At what biaxial strain in the (111) plane does the minimum direct gap of SrTe (rock salt) come to 2.303 eV, within 0.007 eV? To find out, we ran PBEsol calculations in GPAW 26.7.0 at several settings. The settings open to us are 0, +1.2, +2.4 and +3.6 %, and no runs are possible in between.

A first run at 0 % comes out at 2.347 eV. Since the extreme setting we began with gave a value that was too high, the search could only proceed in one direction. Running +2.4 % next gave 2.282 eV. From a straight line through the previous two points, the target should lie at roughly +1.6 %. Running at the nearest setting, +1.2 %, gives 2.317 eV. We have to stop here without a match. The settings +1.2 % and +2.4 % sit next to each other, and their results bracket the target of 2.303 eV, but both miss it by more than the tolerance allows. The better one is +1.2 %, at 2.317 eV, and a straight line between them crosses the target near +1.7 %.